Finding the pressure at which ThLi2N2 (P-3) reaches a chosen mean nearest-neighbour distance

In this exercise we ask at which pressure the mean nearest-neighbour distance of ThLi2N2 (P-3) reaches 2.078 Å, within 0.003 Å. We answer the question with r2SCAN+rVV10 calculations in the unnamed code. The set of possible settings is fixed: runs can be made at 0, 3, 6 and 9 GPa, but not at any other value.

As a starting point we take 0 GPa, and the result is 2.100 Å. Our current result is too high, and we know that pressure usually brings the atoms closer together. This tells us which side of the range to search, and the next run, with 3 GPa, gives 2.076 Å. This meets the target of 2.078 Å within the tolerance, and the search is complete.